# Selecting from crystals of four elements by minimum direct gap

This section searches 12 crystals of four elements for a minimum direct gap of 4.78 eV, with a tolerance of 0.20 eV. We compute the minimum direct gap of one candidate after another with GLLB-SC in GPAW. We take the crystal structures from relaxations carried out beforehand with PBE.

The table below gives the known mean atomic mass of each candidate.

| candidate | structure | mean atomic mass (u) |
|---|---|---|
| SrTi2PbO6 | I4mm | 49 |
| CdPbTeSe | R3m | 132 |
| Zn2Hg3PbS6 | P3m1 | 94 |
| MgCd2SeS2 | Imm2 | 65 |
| ZrTiSn2O6 | Pmm2 | 47 |
| Mg3Hg3Se5S | Cm | 92 |
| MgZn2SnO4 | P-42m | 42 |
| Al2CdGeO6 | R3 | 33 |
| ZrHf2TiO8 | Cm | 52 |
| ZnCd4HgS6 | Cm | 76 |
| NaMgBO3 | C2/c | 18 |
| ZrHfTi2O8 | I-4 | 41 |

The choice of the next candidate follows a trend seen in earlier results for crystals of four elements: a higher mean atomic mass mostly comes with a smaller minimum direct gap.

We take SrTi2PbO6 first and obtain a minimum direct gap of 4.01 eV. We are below the target and move to Al2CdGeO6, whose mean atomic mass of 33 u is lower. This gives 4.73 eV. This is the crystal the search looks for, and the search ends after two runs.